**The uniaxial strain along z at which BN (zinc blende) reaches a given shortest interatomic distance**

The runs below search for the uniaxial strain along z that gives BN (zinc blende) a shortest interatomic distance of 1.545 Å, allowing 0.001 Å either way. They were done with LDA in the unnamed plane-wave code. Within this data set, results can only be looked up at -3, -2.5, -2, -1, -0.5, 0, +0.5, +1, +1.5, +2, +2.5 and +3 %.

The search starts at 0 %, where the result is 1.550 Å. We know that stretching a crystal usually moves its atoms apart. With the value so far too high, the next run is placed at -2 %. It gives 1.540 Å. A linear estimate from the last two runs gives about -1.00 %. The next run is therefore at -1 %, the nearest available setting, and the result is 1.545 Å. Since this falls within the tolerance, the search is complete.